### Search over biaxial strain in the (0001) plane for a target volume per atom in YHSe (P-6m2)

The question here is at which biaxial strain in the (0001) plane the volume per atom of YHSe (P-6m2) reaches 16.968 Å³, within 0.020 Å³. We answer it with calculations using PBE in VASP. Keep in mind that runs exist for 0, +0.5, +1 and +1.5 % only.

The search begins with a run at +1.5 %. The result is 17.114 Å³. We know that stretching a crystal usually gives it more volume. With the value too high, the next run uses +1 % and gives 16.977 Å³. The result lies within the tolerance, and no further runs are needed.